The aim here is to find the pressure at which SrWO4 (I4_1/a) attains a maximum zone-centre phonon frequency without LO shift of 916.6 cm⁻¹, to within 1.0 cm⁻¹. The maximum zone-centre phonon frequency without LO shift is computed with PBE in the unnamed plane-wave code. No settings other than 0, 2, 4, 6 and 8 GPa were considered in the runs.

Starting at 8 GPa, the result is 922.2 cm⁻¹.

With the extreme setting already giving too high a value, the search can only proceed in one direction. The next run therefore uses 6 GPa, and the value it gives is 917.3 cm⁻¹. The value falls within the tolerance, and the search stops here, having used two runs.